We seek the biaxial strain in the (111) plane at which CuPd (CsCl type) has a volume per atom of 12.919 Å³, to within 0.010 Å³. The answer comes from PBEsol calculations run in the unnamed code. No settings other than -1.5, -1, -0.5 and 0 % can be run.

A first run at 0 % gives 12.995 Å³. Because stretching a crystal usually gives it more volume, the search can respond to a value that is too high in a definite way. It continues with -1 %. That run gives 12.831 Å³. A straight line through the last two runs reaches the target at about -0.46 %. The nearest available setting is -0.5 %, which gives 12.912 Å³. With this value the target is reached within the tolerance. The search is complete.

For reference, the runs are listed below. The order follows the sequence of the calculations.

```json
[
  {"strain (%)": 0, "volume per atom (Å³)": 12.995},
  {"strain (%)": -1, "volume per atom (Å³)": 12.831},
  {"strain (%)": -0.5, "volume per atom (Å³)": 12.912}
]
```